Here I looked for the share of Cd replaced by Zn that gives CdO (rock salt) a volume per atom of 12.95 Å³, allowing a deviation of 0.20 Å³. All runs used MACE-MPA-0 in MACE 0.3.16. One thing to be aware of is that the setting cannot be varied freely. Runs are possible at 0, 25, 50, 75 and 100 % and at no other values.

A first run at 75 % gives 11.18 Å³.
This is below the target. With only one point it is not clear in which direction to move, so I tried 50 % next, which gives 12.06 Å³.
A linear estimate from the last two runs suggests 25 %. I ran the nearest available setting, 25 %, and got 12.85 Å³.
That is close enough to 12.95 Å³, so no further runs were needed.